# Finding a chosen maximum atomic spin moment among crystals that contain silver

The target is a maximum atomic spin moment of 6.87 μB, within 0.20 μB. There are 12 crystals that contain silver to choose from. Candidates are calculated one by one, using PBE+U in VASP 6.6.1.

We start from known values. Earlier calculations give the volume per atom of all candidates, listed here.

| candidate | structure | volume per atom (Å³) |
|---|---|---|
| NbV3Ag2O8 | Cc | 12.49 |
| GdAgRh | Pnma | 20.69 |
| EuAgHg | Pnma | 27.15 |
| NaMnAg2F6 | P2_1/c | 14.24 |
| Ca2VAg3O6 | Fddd | 13.19 |
| GaCoAgF6 | P321 | 13.37 |
| VAgSbO4 | P4_322 | 13.85 |
| SrCrAgF7 | C2 | 14.92 |
| CoAgRhF6 | P4_2nm | 13.85 |
| KCoAg2O3 | Pnma | 18.58 |
| La4NiAgO8 | Cmmm | 14.59 |
| Cr2Cu3Ag8O10 | Cm | 14.75 |

Earlier results cover crystals that contain silver. In them, the maximum atomic spin moment is mostly larger where the volume per atom is larger. This helps decide which candidate to try.

1. NbV3Ag2O8 is calculated first. The result is 1.90 μB.
2. Too low. The next candidate needs a larger volume per atom. That is EuAgHg, at 27.15 Å³. Its result is 6.77 μB.

That is close enough to 6.87 μB. So this crystal is the answer. It took two runs.